### Setting the minimum direct gap of Mo4SeS7 (P3m1) by varying the pressure

The aim is the pressure at which Mo4SeS7 (P3m1) has a minimum direct gap of 1.368 eV, to within 0.007 eV. Calculations use PBE+D3(BJ) in VASP. Runs are restricted to 0, 1, 2, 3 and 4 GPa, and the search is confined to these settings.

First, 0 GPa: the run gives 1.258 eV.
The search began at the limit of the available settings, and the result there was too low. With only one direction left open, the next run took 1 GPa and returned 1.297 eV.
A straight line through the last two runs reaches the target at about 2.8 GPa. The nearest available setting, 3 GPa, gives 1.367 eV.
This is within the tolerance. The search is complete after three runs.